At which biaxial strain in the (0001) plane does the band gap of MgCN2 (R-3m) reach 5.183 eV, within 0.010 eV? Calculations with HSE06@PBE in GPAW answer this question. Geometries come from an earlier relaxation with r2SCAN. At present, runs can be set up at -1.2, 0, +1.2 and +2.4 % only.

At 0 %, the first run gives 5.090 eV.

The result falls short of the target. To find which way to move, a second run is made at −1.2 %, with 4.974 eV.

Drawing a straight line through the last two results puts the target near +1.0 %, so the next run is at +1.2 %. It gives 5.177 eV.

The target of 5.183 eV is met within the tolerance, and no further runs are needed.